The aim is to locate the biaxial strain in the (001) plane for which Ga2AsP (P-4m2) has a band gap of 0.88 eV, accurate to 0.01 eV, and GPAW 26.7.0 calculations at the PBE level serve this purpose. Because runs can be performed only at -3, -2, -1 and 0 %, the discussion that follows is confined to these settings.

At 0 %, the initial calculation yields 0.75 eV. A value that is too low at the very end of the range leaves only the settings on one side to be tried, and the search accordingly moved to -1 %, where the result was 0.80 eV. Drawing a straight line through the last two points suggests roughly -2.6 %, so the run is made at the nearest setting, -3 %, which yields 0.88 eV. As this result falls within the tolerance around the target of 0.88 eV, the search stopped at this point.